The target is an in-plane stress of 5.12 GPa ± 1.00 GPa for WMo2 (C2/m). The biaxial strain in the (001) plane is varied, and each setting is evaluated with EAM in LAMMPS. Only the settings -2, -1, +1 and +2 % can be used for the runs.

At −2 %, the first calculation yielded −10.85 GPa.

It is known that more stretching needs more tensile stress. Because the current value is too low, +1 % was chosen next, and it yielded 4.73 GPa. At +1 %, the result of 4.73 GPa satisfies the target of 5.12 GPa. In total, two runs were needed.